To find a crystal with a maximum zone-centre phonon frequency without LO shift of 426 cm⁻¹, within 20 cm⁻¹, among 17 crystals that contain hafnium, we calculate the maximum zone-centre phonon frequency without LO shift of the candidates one by one, with PET-OMat-S+D3(BJ) in UPET 0.3.1. Each candidate's mean atomic mass is known in advance. Here they are.

| candidate | structure | mean atomic mass (u) |
|---|---|---|
| Zr2Hf3SeS9 | Cm | 72.4 |
| Hf2Sn2SeS7 | P3m1 | 74.8 |
| HfNiSn | half-Heusler | 118.6 |
| ZrHfSnSe6 | P312 | 95.8 |
| ZrHf2TiS8 | P2/m | 62.7 |
| ZrHfSnS6 | P3m1 | 64.5 |
| ZrHfSe2S2 | Pm | 82.0 |
| HfPtSi | Pnma | 133.9 |
| Zr2HfSeS5 | P3m1 | 66.7 |
| HfSe2 | CdI2 type | 112.1 |
| HfVO4 | P2_1 | 48.9 |
| HfVCl8 | P2 | 51.3 |
| Hf2SN2 | P-3m1 | 83.4 |
| HfSn3Se4S4 | Pm | 81.6 |
| HfSnCl8 | P2 | 58.1 |
| HfPtGe | half-Heusler | 148.7 |
| Hf5Se2S8 | P-3m1 | 87.1 |

Earlier results for crystals that contain hafnium show that those with a higher mean atomic mass mostly have a lower maximum zone-centre phonon frequency without LO shift, and this guides the choice. The search begins with ZrHfSnS6, whose maximum zone-centre phonon frequency without LO shift turns out to be 361 cm⁻¹. The value falls short, so we go to HfVO4, whose mean atomic mass of 48.9 u is lower. We obtain 749 cm⁻¹. A straight line through the last two results puts the target at a mean atomic mass of about 61.9 u. Of the remaining candidates, ZrHf2TiS8 comes nearest (62.7 u), and it gives 344 cm⁻¹. The straight line through the two most recent results meets the target at a mean atomic mass near 59.9 u. So HfSnCl8 is next, at 58.1 u, and it gives 378 cm⁻¹. The result falls short of the target. Next comes HfVCl8, with a lower mean atomic mass of 51.3 u, and it gives 421 cm⁻¹. That matches the target of 426 cm⁻¹, so this crystal is the one sought.